# Picking a crystal by its minimum direct gap from crystals that contain nitrogen

The goal is a minimum direct gap of 4.19 eV, to within 0.10 eV, among 14 crystals that contain nitrogen. Candidates are calculated one after another with revPBE in SIESTA. Relaxation of the structures had been done earlier, with PBEsol.

The mean atomic mass of each candidate is already known:

| candidate | structure | mean atomic mass (u) |
|---|---|---|
| Si3Ge3N8 | Pm | 30 |
| Y2Sc2InN5 | Cm | 45 |
| Hf3Si3N8 | R3 | 52 |
| AlB2N3 | Cm | 15 |
| TiSi4GeN8 | F-43m | 25 |
| Ge3Sn3N8 | R-3m | 49 |
| YAl3Ga2N6 | P3m1 | 33 |
| Y2Sc5GaN8 | P4/mmm | 37 |
| YScAl2N4 | R-3m | 30 |
| GaAlN2 | P3m1 | 31 |
| Hf2SN2 | P6_3/mmc | 83 |
| La8Se3S3N4 | Pm | 83 |
| YSc4In3N8 | Pm | 45 |
| Si3N4 | I-43d | 20 |

In earlier results for crystals that contain nitrogen, mean atomic masses and minimum direct gaps mostly move in opposite directions: a higher mean atomic mass, a smaller minimum direct gap. The selection follows this trend.

First run: Ge3Sn3N8, giving 0.58 eV.

Since that is too low, AlB2N3, with a lower mean atomic mass of 15 u, is next. Result: 4.87 eV.

Linear estimate: mean atomic mass ≈ 20 u. Closest remaining candidate: Si3N4, at 20 u. Result: 4.25 eV.

It meets the target 4.19 eV, and the search ends with this crystal.